The aim is to find the strain along [001] under uniaxial stress at which PtMo (Pmma) has a volume per atom of 14.93 Å³, to within 0.01 Å³. Calculations were carried out with OFR2 in VASP. The available settings are limited to -1, -0.5, 0, +0.5 and +1 %.

The value obtained at 0 %, the starting point, is 14.97 Å³. The result up to this point is too high. Given that stretching a crystal usually gives it more volume, the setting -1 % is taken next, and it gives 14.89 Å³.

Fitting a straight line to the two most recent points suggests about -0.50 %. The closest setting that can be used is -0.5 %, where the result is 14.93 Å³. This agrees with the target of 14.93 Å³ within the tolerance, and the search ends after three runs.